Which of 17 films that contain zinc has a work function of 3.993 eV, within 0.040 eV? The work function is calculated with PBEsol in Quantum ESPRESSO for one candidate at a time. The table below lists the mean nearest-neighbour distance of every candidate, taken from earlier calculations.

```
candidate,crystal structure,film,mean nearest-neighbour distance (Å)
Zr2ZnPt(110),P4mm,7.1 Å,2.7050
ZnCo2Sn(110),P4/mmm,8.6 Å,2.4986
ZnCoAsBr(11-20),R3m,5.3 Å,2.3096
ZnSnTeC(11-20),R3m,5.6 Å,2.1223
Sc2ZnPb(110),P4/mmm,7.4 Å,2.9196
ZnBe2Ni3(110),–,"11 Å, Zn at the surface",2.2308
ScZn3(0001),P6_3/mmc,8.6 Å,2.6816
NbZn2Fe(110),P4/mmm,5.8 Å,2.5581
ZnGa4Ni(100),C2/m,10.0 Å,2.4125
ZnAl4Ag2Pd(010),Amm2,7.4 Å,2.5832
ZnPbPN(11-20),P3m1,7.5 Å,2.1052
Zn2CdAgPt4(110),–,"8 Å, Ag at the surface",2.6188
ZnRu2Ge(110),P4/mmm,8.4 Å,2.5310
ZnCrFeCo(110),F-43m,6.1 Å,2.3770
Mg3Zn2CuO6(10-10),–,"10 Å, Cu at the surface",1.9962
ZnCu2Hg(110),Pmmm,8.6 Å,2.5723
MgZn2(10-10),P6_3/mmc,8.9 Å,2.6796
```

Within films that contain zinc, earlier results link a larger mean nearest-neighbour distance to a smaller value of work function in most cases. The candidates are chosen accordingly. For ZnAl4Ag2Pd(010), the first candidate, the calculation gives 4.243 eV. The result lies above the target. The search therefore moves to Zr2ZnPt(110), whose mean nearest-neighbour distance is larger at 2.7050 Å, and obtains 4.096 eV. This result is too high, so the next candidate has a larger mean nearest-neighbour distance: Sc2ZnPb(110), with 2.9196 Å. It gives 4.008 eV. This crystal fulfils the condition, which concludes the search.